Which of 14 crystals that contain gallium has an effective hole mass of 0.60 mₑ, within 0.03 mₑ? The effective hole mass is calculated with PBE in VASP 6.6.1, one candidate at a time.

Table of band gaps for the candidates, taken from earlier calculations:

```
candidate    structure  band gap (eV)
YAl2GaN4          Cmmm           1.86
Sc6GaInN8         Fmm2           1.27
ScAlGaBiO6          R3           3.07
Al2Ga2SbAs3       Fmm2           0.55
Ga4AsP3          P-43m           1.16
AlGa4P4N            Cm           0.44
Ga2InN3           Imm2           0.57
Y3Al2GaO9        P-3m1           2.80
Al4Ga3As7          R3m           0.78
Al2GaIn3N6        C2/m           1.14
Al6Ga2P7N           Cm           0.60
Ga3InN4             Pm           0.82
GaIn5P6           P3m1           0.36
ZnGa2Se4           I-4           1.38
```

Earlier results for crystals that contain gallium show that those with a larger band gap mostly have a larger effective hole mass. Used this to choose the next candidate.

Run 1: Sc6GaInN8, with an effective hole mass of 0.40 mₑ.

The value is too low, so the next pick has a larger band gap. YAl2GaN4, with 1.86 eV, gives 0.62 mₑ.

Search finished with YAl2GaN4, at 0.62 mₑ, after two runs.